The biaxial strain in the (110) plane is sought at which Sr3Ru2O7 (I4/mmm) has an in-plane stress of 3.97 GPa (tolerance 0.40 GPa). Runs are done with MACE-MPA-0 in MACE. No settings other than -2, -1, +1 and +2 % can be run.

Run 1 at −1 %: −2.16 GPa. The result so far is too low, and more stretching needs more tensile stress. On that basis the search continues with +1 %, which returns 2.04 GPa.

A straight line through the last two runs reaches the target at about +1.9 %. The nearest available setting, +2 %, gives 3.96 GPa. This is within tolerance of the target, and the search ends.